Identifying a candidate with the required minimum direct gap among films that contain silicon

Which of 15 films that contain silicon has a minimum direct gap of 3.8 eV, within 0.2 eV? To answer this, candidates are calculated one after another using PBEsol in VASP 6.6.1.

The candidates and their mean nearest-neighbour distance, as obtained in earlier calculations, are tabulated below.

```
candidate          crystal structure                               film  mean nearest-neighbour distance (Å)
SiO2(001)                   P4_12_12                              8.8 Å                                1.592
Ga2SiGeO7(010)                    Cm                              8.2 Å                                1.729
Si2GeC(100)                   Pmn2_1                              8.5 Å                                1.992
CaLi4MgSi2(11-20)                R3m                              4.5 Å                                2.655
NbSi3C4(11-20)                  P3m1                              6.3 Å                                1.845
SiGeO4(001)                   P2_1/c                              4.7 Å                                1.656
MgSiO3(100)                     C2/m                             20.7 Å                                1.776
Si2CN4(100)                     Aea2                             13.8 Å                                1.486
Si4Br(111)                         –  13 Å, H-capped, Br at the surface                                2.302
ZrSiO4(100)                 I4_1/amd                              9.9 Å                                1.716
ZnSiN2(100)                   Pna2_1                              5.2 Å                                1.719
ZnSiP2(110)                    I-42d                              7.6 Å                                2.241
TiSiO4(100)                     Cmmm                             15.6 Å                                1.794
Si2GeSnC2(100)                 I-4m2                              3.5 Å                                1.957
CeFeSi(100)                   P4/nmm                              4.0 Å                                2.175
```

Among films that contain silicon, a larger mean nearest-neighbour distance has mostly gone with a smaller minimum direct gap in earlier results. This trend is used to choose which candidate to try.

1. Starting with ZnSiN2(100) gives a minimum direct gap of 2.5 eV.
2. With the value below the target, a candidate with a smaller mean nearest-neighbour distance is needed, and Si2CN4(100) (1.486 Å) gives 3.7 eV.

The search stops at Si2CN4(100), whose value of 3.7 eV meets the target of 3.8 eV. In all, two runs were needed.